### The thickness of a film with (11-20) faces at which KClO3 (R3m) reaches a given electron affinity

At what thickness of a film with (11-20) faces does the electron affinity of KClO3 (R3m) come to 0.96 eV, within 0.01 eV? This is answered by calculations with r2SCAN, carried out in the unnamed plane-wave code. The settings covered by the runs are 8.6, 11.4, 14.3 and 17.1 Å. No other settings can be checked with this data.

The first run, at 11.4 Å, gives 0.89 eV. Since the value is too low and the direction is not yet known, a second run is made at 17.1 Å. The result is 0.96 eV. Since this falls within the tolerance, the search is complete.